The question is at which strain along [100] under uniaxial stress the maximum zone-centre phonon frequency without LO shift of AlGaB2N4 (Amm2) reaches 942.70 cm⁻¹, within 1.00 cm⁻¹. I answered it with PBEsol calculations in VASP 6.6.1. For this one, runs can be done at -1, 0, +1 and +2 % and nowhere in between.

A first calculation at 0 % comes out at 939.78 cm⁻¹.

Too low, but a single run doesn't show the trend. A second run at +1 % gives 933.64 cm⁻¹.

The change went the wrong way, so the next setting is −1 %, on the other side, giving 946.58 cm⁻¹.

So the search finishes without a setting that works. The target 942.70 cm⁻¹ lies between the values for the adjacent settings −1 % and 0 %, and neither is within tolerance. 0 % is the nearer of the two at 939.78 cm⁻¹. Drawing a straight line between them gives an estimate of about −0.4 %.